**Finding the strain along [0001] under uniaxial stress at which Li8PbO6 (R-3) has a desired minimum direct gap**

Using GPAW 26.7.0 with r2SCAN, we searched for the strain along [0001] under uniaxial stress that brought the minimum direct gap of Li8PbO6 (R-3) to 3.22 eV, within a tolerance of 0.01 eV. The geometries were taken from an earlier relaxation with PBEsol. Only the settings -1.6, -0.8, 0, +0.8 and +1.6 % were available for the calculations.

A first calculation was performed at +0.8 % and yielded 3.17 eV. As the value lay below the target and its dependence on the setting was not yet known, a second point at +1.6 % was calculated. It gave 3.10 eV. A linear estimate from the last two runs placed the target near +0.23 %. The run at 0 %, the closest available setting, yielded 3.22 eV. The result was accordingly accepted as matching the target of 3.22 eV, and the search was stopped.

For reference, the complete set of runs is tabulated below in the order of execution.

| strain (%) | minimum direct gap (eV) |
|---|---|
| 0.8 | 3.17 |
| 1.6 | 3.10 |
| 0 | 3.22 |